## Dependence of the electron affinity of Zn2CdHgS4 (P3m1) on thickness of a film with (11-20) faces

The aim is to find the thickness of a film with (11-20) faces at which the electron affinity of Zn2CdHgS4 (P3m1) reaches 4.188 eV, within 0.030 eV. This is determined by calculations with PBE in Quantum ESPRESSO 7.5. Calculations are available only at 4, 6, 8 and 10 Å.

The search was started at 10 Å, where a value of 4.414 eV was obtained.

The first run was made at the extreme end of the available settings, and its result was too high. Only settings on one side therefore remain, and 6 Å was taken next. It gave 4.178 eV. With this result inside the tolerance, the search was concluded after two runs.